We want the band gap of AlN (zinc blende) to be 3.30 eV, give or take 0.03 eV. The setting we change is the thickness of a film with (110) faces. Each run is an r2SCAN calculation in the unnamed plane-wave code. Before these calculations, the structures had been relaxed with LDA. The calculations can be done at 4.6, 9.2, 13.8 and 18.5 Å. No other settings are available.

The first run, at 9.2 Å, gives 3.22 eV. That is too low. One run does not tell us which way to go, so we try a second setting, 4.6 Å. It gives 2.14 eV.

Wrong direction. We go to the other side, to 13.8 Å, and get 3.30 eV. That falls within the tolerance. We are done after three runs.